Finding the share of P replaced by C that gives TaP (WC type) the wanted volume per atom

The question for TaP (WC type) is at which share of P replaced by C its volume per atom reaches 14.898 Å³, within 0.300 Å³. I am answering it with PBEsol calculations in the unnamed plane-wave code. My runs are restricted to 0, 33.3, 66.7 and 100 %.

At 0 % I get 15.469 Å³. Since the first value, taken at one end of the available settings, was too high, the remaining candidates all lie on a single side. Next comes 66.7 %, and it gives 12.837 Å³. With the target bracketed by 0 % and 66.7 %, I chose 33.3 % between them. The result is 14.171 Å³. I found no setting that works. The target of 14.898 Å³ falls between the results for 0 % and 33.3 %, and there is no available setting between these two. Both results miss the tolerance. The closest is 0 %, at 15.469 Å³. Interpolating linearly, I estimate that the target would be reached at about 15 %.